The task is to find the pressure at which the lattice parameter a of HfO2 (P4_2/nmc) reaches 3.501 Å, within 0.002 Å. Calculations with LDA in Quantum ESPRESSO answer it. The search is limited to 0, 3, 6, 9 and 12 GPa. Runs cannot be made at any other setting.

A first calculation at 0 GPa gives 3.536 Å. The value so far is too high. It is known that pressure usually shortens the lattice parameters. The next setting is therefore 6 GPa. It gives 3.511 Å. A straight line through the last two runs reaches the target at about 8.4 GPa. The nearest available setting is 9 GPa. It gives 3.500 Å. This lies within the tolerance. The search took three runs.